Using MACE-MPA-0 in MACE, I searched for the share of In replaced by Ga that gives ScInN2 (P4/mmm) a lattice parameter c of 4.561 Å, within 0.010 Å. I could only run the calculations at 0, 33.3, 66.7 and 100 %.

At 100 %, the first result is 4.421 Å. The first run uses the setting at one end of the range and gives a value that is too low. Only settings on one side remain, so 66.7 % comes next. It gives 4.492 Å. From a straight line through the last two points, the target should lie at about 34 %. The closest setting I can use is 33.3 %, and it gives 4.558 Å. It meets the target of 4.561 Å within the tolerance, so I made no further runs.